The question is which of 13 crystals that contain titanium has a refractive index of 2.002, within 0.020. The refractive index is calculated for one candidate at a time with PBEsol in the unnamed code.

Here are the values of minimum direct gap for the candidates, all from earlier calculations:

```
candidate	structure	minimum direct gap (eV)
Ba2HfTiO6	Amm2	3.06
TiSiO4	P2_1/c	1.49
ZrTiO4	Pmma	2.22
ZrTi3O8	Pm	3.19
BaTiO3	P4mm	2.22
TiO2	C2/m	3.00
TiO2	Fd-3m	3.33
TiSiO4	I-4m2	2.43
Ba2SrTi3O9	P-3m1	1.97
CaTi2PbO6	P4mm	2.80
Ba2SrTi3O9	Pm	2.39
BaSrTi2O6	Cm	2.37
Ba3TiSn2O9	P-3m1	2.96
```

In earlier results for crystals that contain titanium, those with a larger minimum direct gap have mostly had a lower refractive index, and this guides the choice here. The search begins with Ba2HfTiO6, for which the refractive index is 2.270. That is too high, so the next candidate should have a minimum direct gap that is larger: TiO2 (Fd-3m), with 3.33 eV. It gives 1.792. A straight line through the last two results puts the target at a minimum direct gap of about 3.21 eV. Of the remaining candidates, ZrTi3O8 comes closest at 3.19 eV, and it gives 2.007. This is the crystal we were looking for, so the search stops here.